### Selecting from crystals that contain tantalum by longitudinal speed of sound

This section searches 10 crystals that contain tantalum for a longitudinal speed of sound of 4.638 km/s, within 0.070 km/s. Each candidate is calculated in turn with PET-OMAD-S in UPET. The table shows the mean nearest-neighbour distance for each candidate. These values were obtained in earlier calculations.

```
candidate         mean nearest-neighbour distance (Å)
TiTaN2 (P-6)                                   2.0300
HfTa3CN3 (Pm-3m)                               2.2080
Ta2NbC3 (Immm)                                 2.2114
TaNbSi2 (R-3m)                                 2.5499
Ta3Nb3GaPt (R-3)                               2.6179
Zr2TaC2N (P3m1)                                2.2448
Ti3TaGe2 (I4mm)                                2.6137
TaVN (P4/nmm)                                  2.1033
TaNbVN3 (Amm2)                                 2.1426
TaReMoP3 (P-6)                                 2.4428
```

Among crystals that contain tantalum, a larger mean nearest-neighbour distance mostly goes with a lower longitudinal speed of sound. The search uses this to pick candidates. The first candidate is TaNbVN3. Its longitudinal speed of sound comes out as 7.541 km/s. Too high a value calls for a larger mean nearest-neighbour distance. The next candidate is Ta3Nb3GaPt, at 2.6179 Å. The result is 4.619 km/s. The target of 4.638 km/s is reached within the tolerance. This crystal is the answer, found after two runs.